Among crystals of space group P-4m2 that contain sulfur: which crystal has the Grüneisen parameter we need

We have 12 crystals of space group P-4m2 that contain sulfur to choose from. We want one with a Grüneisen parameter of 0.563, give or take 0.030. Each candidate is calculated in turn with PET-OMAD-S in UPET.

First, the Debye temperature of every candidate. Earlier calculations give these values:

| candidate | elastic Debye temperature (K) |
|---|---|
| MgHgS2 | 208 |
| ZnBeS2 | 472 |
| Be2TeS | 436 |
| Hf2SiGeS2 | 394 |
| Cd2SeS | 190 |
| MgZnS2 | 333 |
| Cd4Se3S | 185 |
| Zn4Se3S | 288 |
| ZnCd3S4 | 241 |
| ZnHgS2 | 232 |
| Be2SeS | 535 |
| Zn2SO | 365 |

We can lean on earlier results for crystals of space group P-4m2 that contain sulfur. In those, crystals with a higher Debye temperature mostly had a larger Grüneisen parameter. The choice follows this trend.

We start with Cd4Se3S. The result is 0.387. We are below the target. So we look for a higher Debye temperature. ZnCd3S4, at 241 K, gives 0.581. This is the crystal we were looking for.